### Volume per atom of Al3B5N8 (Cm) as a function of share of Al replaced by Sc

Below, the share of Al replaced by Sc is varied for Al3B5N8 (Cm) until its volume per atom lies within 0.10 Å³ of 9.22 Å³. The calculations were done in VASP 6.6.1 with r2SCAN. Keep in mind that runs exist for 0, 33.3, 66.7 and 100 % only.

A first calculation at 33.3 % yields 7.91 Å³. That is too low, and one run alone does not show which way to go, so a second run is made at 66.7 %. It gives 8.89 Å³.

Right direction, not far enough. The next run is at 100 %, which gives 9.48 Å³. No setting reaches the target. The neighbouring settings 66.7 % and 100 % give results on either side of 9.22 Å³, but neither is within the tolerance. The closer one is 100 %, with 9.48 Å³. A straight line between the two results reaches 9.22 Å³ at about 85 %.